Among 10 crystals that contain copper, I looked for one with an elastic constant C11 of 267 GPa, within 7 GPa. I calculated the elastic constant C11 with PBEsol in the unnamed code, one candidate at a time.

For reference, this table shows the volume per atom of each candidate from earlier calculations.

```
candidate     structure  volume per atom (Å³)
Ti3NbCu2         P4/mmm                14.909
Ta2CuIr          I4/mmm                15.072
CuAg3Ge4P4S4        R3m                20.469
Cu2AgRu           I-4m2                13.333
NiCu2Ru          I4/mmm                11.777
CuRh            WC type                12.701
SrZnCuGe2         I-4m2                18.680
CuGeAsTe            R3m                24.189
CuAu2Sn3          P-3m1                21.086
Al3CuP2Te2        P-4m2                23.438
```

I chose candidates using a trend from earlier results for crystals that contain copper. Within this group, a larger volume per atom is mostly accompanied by a lower elastic constant C11.

The first candidate was CuAg3Ge4P4S4. Its elastic constant C11 came out as 100 GPa.

That is too low, so I moved to a crystal with a smaller volume per atom: NiCu2Ru, at 11.777 Å³. It gave 263 GPa.

The value is close enough to 267 GPa, so this crystal is the one I wanted, found after two runs.